At what pressure would the band gap of HfTiO4 (R-3m) reach 1.545 eV, within 0.005 eV? Calculations with PBEsol in GPAW were used to find out. Only a fixed set of settings was available for the simulations: 0, 5, 10, 15 and 20 GPa.

The first run, at 0 GPa, gave 1.513 eV. The first run had used the setting at one end of the range, and its value came out too low. That left only settings on one side, so the next run used 5 GPa, which gave 1.543 eV. This result fell within the tolerance, so no further runs were needed. In all, the search took two runs.